For HfN (rock salt), the share of Hf replaced by Li is varied until the lattice parameter a comes to 4.4636 Å within 0.0040 Å, with each run calculated by PET-OMat-S in UPET 0.3.1. At present, the calculations can be carried out at 0, 6.25, 12.5 and 25 % only.

At 12.5 %, the first result is 4.5118 Å. That is too high, and one run does not show which way to go, so a second run follows at 25 %. It gives 4.4614 Å. After two runs, 25 % gives 4.4614 Å, which is close enough to 4.4636 Å. Between the runs, an interpolation puts exactly 4.4636 Å at about 24.45 %.